Search among crystals of space group Pm for a crystal with the wanted band gap

Runs with rVV10 in Quantum ESPRESSO are made on 11 crystals of space group Pm, one candidate at a time, to find one with a band gap of 0.7 eV to within 0.1 eV. For each candidate, the mean nearest-neighbour distance from previous calculations is listed below.

| candidate | mean nearest-neighbour distance (Å) |
|---|---|
| SnPb3Te2Se2 | 3.07 |
| Ge2Sn2TeSe2S | 2.69 |
| In2Bi2Te5S | 2.94 |
| Cd3SnTe2Se2 | 2.92 |
| GeSnTeSe | 2.78 |
| Ge3SnTe2Se2 | 2.74 |
| InBiTeS2 | 2.77 |
| GeSnSeS | 2.62 |
| Pb4SO3 | 2.33 |
| In2Bi2Te3S3 | 2.81 |
| Pb4S3O | 2.67 |

Among crystals of space group Pm, a larger mean nearest-neighbour distance has mostly gone with a smaller band gap in earlier results. The search uses this as a guide. Starting with GeSnTeSe: 0.4 eV. Since that is too low, Pb4S3O is run next for its smaller mean nearest-neighbour distance (2.67 Å). It gives 0.2 eV. Pb4S3O went the wrong way, contrary to the rule of thumb. Clearly mean nearest-neighbour distance does not settle the matter on its own, and we carry on. Since that is too low, Pb4SO3 is run next for its smaller mean nearest-neighbour distance (2.33 Å). It gives 1.3 eV. As the result is above the target, the next candidate should have a larger mean nearest-neighbour distance. GeSnSeS, at 2.62 Å, comes out at 0.6 eV. With 0.6 eV for GeSnSeS, the target of 0.7 eV is met, and the search ends after four runs.